The question addressed here is at which thickness of a film with (100) faces the band gap of Zn2CdSeS2 (I-4m2) reaches 1.73 eV, within 0.01 eV. It is answered by LDA calculations in CP2K 2026.2. Prior to these calculations, all structures were relaxed with r2SCAN. Only the settings 4, 5.9, 7.9 and 9.9 Å are accessible to the calculations.

The search begins at 9.9 Å, where the value is 1.57 eV. The search began at an extreme of the available settings. The value obtained there was too low, which leaves only settings on one side. Of these, 5.9 Å is taken next and gives 1.73 eV. The result is within the tolerance, so the search is complete after two runs.